Among 12 crystals that contain nickel, which one has a density of 5.1 g/cm³, within 0.4 g/cm³? To answer this, we calculate the density with PBEsol in Quantum ESPRESSO, one candidate after another.

For every candidate, the mean atomic mass is already known. The table lists it.

| candidate | structure | mean atomic mass (u) |
|---|---|---|
| NiPt | CsCl type | 126.89 |
| In4Ni3Ag | Im-3m | 92.90 |
| LaZnNi2 | P6_3/mmc | 80.42 |
| FeNi4CuS8 | F-43m | 43.62 |
| KIn9Ni2 | P6/mmm | 99.16 |
| InNi3AuBi | P3m1 | 116.14 |
| ScNi2 | cubic Laves | 54.11 |
| NiPd3 | P6_3/mmc | 94.49 |
| NiRu | P4/mmm | 79.88 |
| FeCoNi4Pt3 | Cm | 103.87 |
| NiSi2 | fluorite | 38.29 |
| Al5NiRh4 | P4/m | 60.52 |

Earlier results for crystals that contain nickel show a pattern. Those with a higher mean atomic mass mostly have a higher density. This guides the choice of candidates.

The starting candidate is ScNi2. The value obtained is 6.8 g/cm³.

The value is too high. A lower mean atomic mass is called for, so NiSi2 comes next (38.29 u). The result is 4.9 g/cm³.

The search is complete after two runs. This is the crystal sought.